## Li4AlGa3O8 (P1): the band gap as a function of the biaxial strain in the (001) plane

This search looks for the biaxial strain in the (001) plane at which the band gap of Li4AlGa3O8 (P1) equals 3.691 eV, with a tolerance of 0.004 eV. The calculations are done with PBEsol in Quantum ESPRESSO. Results can be obtained at -2.4, -1.2, 0, +1.2 and +2.4 %, but not at intermediate settings.

A first calculation at 0 % yields 3.661 eV. The result lies below the target. To learn which way to move, a second run is made at +2.4 %. It gives 3.545 eV. The change was in the wrong direction. A run at -1.2 %, on the other side, gives 3.681 eV. The direction was right and the step too short. At -2.4 %, further on, the value is 3.692 eV. This is within the tolerance, and the search ends.